Screening crystals of space group I-42m by formation energy

We want to find, among 9 crystals of space group I-42m, a crystal whose formation energy is −1.07 eV/atom, allowing 0.09 eV/atom. The formation energy is calculated for one candidate after another with r2SCAN in the unnamed code.

We already know the mean atomic mass of all candidates, as follows.

| candidate | mean atomic mass (u) |
|---|---|
| Zn2AlAgTe4 | 97.00 |
| TaNb3Ga4O16 | 41.44 |
| LaLuGa2O6 | 54.93 |
| GaCd2AgS4 | 66.33 |
| KPb2BiO6 | 75.85 |
| Cu2HgSiTe4 | 108.27 |
| HfZnAu2S4 | 95.76 |
| Ag2HgGeSe4 | 100.61 |
| BeAl2SiAs4 | 48.84 |

For crystals of space group I-42m, earlier results suggest that where the mean atomic mass is higher, the formation energy is mostly higher as well. That points us toward the next candidate.

First we calculate Cu2HgSiTe4 and obtain −0.15 eV/atom. The result exceeds the target. Next comes KPb2BiO6, with a lower mean atomic mass of 75.85 u, and it gives −1.11 eV/atom. This crystal satisfies the requirement, and we can stop after two runs.